This part looks for a crystal among 12 crystals of three elements whose minimum optical phonon frequency is 49.09 cm⁻¹, with a tolerance of 3.00 cm⁻¹. Candidates are calculated one after the other with PBE+D3, using CP2K.

For each candidate, the volume per atom has been calculated before, and the values are given in the table below.

| candidate | structure | volume per atom (Å³) |
|---|---|---|
| Al2GaSb3 | P3m1 | 29.7 |
| InAlSb2 | R3m | 32.7 |
| GaAlAs2 | P3m1 | 23.3 |
| GaAlP2 | P3m1 | 20.6 |
| Si2Ge3C | Imm2 | 18.2 |
| BiSbTe3 | R3m | 33.9 |
| GaAlSb2 | P3m1 | 29.7 |
| CdHgI4 | P-4m2 | 42.0 |
| Zn3SeS2 | P3m1 | 20.7 |
| ZnGeN2 | P3m1 | 11.9 |
| In2SbAs | P-4m2 | 32.5 |
| Al2TeSe | R3m | 28.4 |

Earlier results for crystals of three elements show that those with a larger volume per atom mostly have a lower value of the minimum optical phonon frequency. This was used to guide the choice of candidates.

For the first candidate, CdHgI4, the calculated minimum optical phonon frequency is 16.47 cm⁻¹.

Since the result is below the target, a crystal with a smaller volume per atom is chosen next. This is BiSbTe3, whose volume per atom is 33.9 Å³, and it gives 46.29 cm⁻¹.

With this value inside the tolerance, this crystal is the one that was looked for.